Finding the biaxial strain in the (0001) plane that gives ScGa2InO6 (R3) a chosen minimum direct gap

Let's find the biaxial strain in the (0001) plane at which the minimum direct gap of ScGa2InO6 (R3) hits 2.934 eV, within 0.010 eV. We use VASP 6.6.1 with PBE for each run. The geometry of each crystal comes from an earlier relaxation with PBEsol. The settings we can run are -1.5, -0.75, 0, +0.75 and +1.5 %, and those are the only ones available to us.

The first run is at +1.5 %, and it gives 2.850 eV.
Starting at the edge of the available settings gave a value below what we want. Nothing lies past that edge, so the search can only continue inward, with +0.75 %. That run gives 2.935 eV.
This is close enough to 2.934 eV, and we can stop after two runs.